The pressure at which Ti3Al (P6_3/mmc) attains a specified lattice parameter c

At which pressure does the lattice parameter c of Ti3Al (P6_3/mmc) reach 4.571 Å, within 0.002 Å? This is determined here through PBEsol calculations in VASP. Results can be obtained at 0, 1.5, 3 and 4.5 GPa. Intermediate or additional settings are not available.

The first run, at 0 GPa, gives 4.605 Å. At this stage the result is too high. It is known that pressure usually shortens the lattice parameters. The search therefore moves to 3 GPa, where the value is 4.572 Å. The target is thereby reached within the tolerance, which ends the search after a total of two runs.